Finding the share of Rb replaced by K that gives RbNaTe (half-Heusler) the wanted lattice parameter a

I want to know at which share of Rb replaced by K the lattice parameter a of RbNaTe (half-Heusler) comes to 7.86 Å, within 0.01 Å. To find out, I run SevenNet-0+D3(BJ) calculations in SevenNet 0.13.0. I can only run the calculation at the following settings: 0, 25, 75 and 100 %.

The first run, at 0 %, gives 7.92 Å.

At the extreme setting I started from, the result was too high. With just one direction left open, 25 % is next, and it gives 7.86 Å.

This is within the tolerance, so the search ends here.